Among 12 crystals of space group Fmmm, I look for one whose transverse speed of sound is 2.51 km/s within 0.07 km/s. Each candidate gets its own PET-OMAD-S calculation in UPET.

For every candidate, the mean atomic mass is known in advance and given below.

| candidate | mean atomic mass (u) |
|---|---|
| TaNbSi | 100.65 |
| Ti2Zn3Rh3 | 75.08 |
| TaMoSi | 101.66 |
| ZrMoSi | 71.75 |
| Nb2Mo | 93.92 |
| ZrTa2 | 151.04 |
| W2MoSi6 | 70.24 |
| NbMo2 | 94.94 |
| ReMo2 | 126.04 |
| Ta2Mo | 152.62 |
| NbMoSi | 72.31 |
| Pt6Si2Ge | 144.36 |

The choice follows what earlier results show for crystals of space group Fmmm, namely that the transverse speed of sound tends to fall as the mean atomic mass rises.

1. I start with Pt6Si2Ge, which gives 1.79 km/s.
2. Below the target. A crystal with a lower mean atomic mass comes next, TaMoSi with 101.66 u, giving 3.05 km/s.
3. The straight line through the last two results crosses the target at a mean atomic mass near 119.96 u. The nearest candidate still open is ReMo2, with 126.04 u, and its result is 2.56 km/s.

This crystal meets the target, and I end the search.